# Finding the pressure at which TaNbC2 (P-6m2) reaches a target lattice parameter a

The lattice parameter a of TaNbC2 (P-6m2) is to be brought to 3.077 Å, within 0.003 Å, by choosing the pressure. The calculations use GPAW 26.7.0 with SCAN. Calculations can be done at 0, 5, 10 and 20 GPa and at no other setting.

The first value, obtained at 20 GPa, is 3.034 Å. It is known that pressure usually shortens the lattice parameters. With the current value too low, the search continues at 5 GPa, which yields 3.076 Å. The result lies close enough to 3.077 Å, so the search stops after two runs.